For ZnTe (zinc blende), we ask which shear strain between [001] and [110] gives a minimum direct gap of 2.18 eV, with a tolerance of 0.01 eV, and answer it with HSE06 runs in VASP 6.6.1. The crystal structures were relaxed beforehand with r2SCAN. Runs can be performed at 0, +1.5, +3 and +4.5 %, but not at any intermediate setting.

The first calculation, at 0 %, yields 2.24 eV.

A value that is too high at an end setting leaves only one direction open. Moving that way, we try +1.5 % next and find 2.18 eV.

This matches the target of 2.18 eV within the tolerance, so the search ends.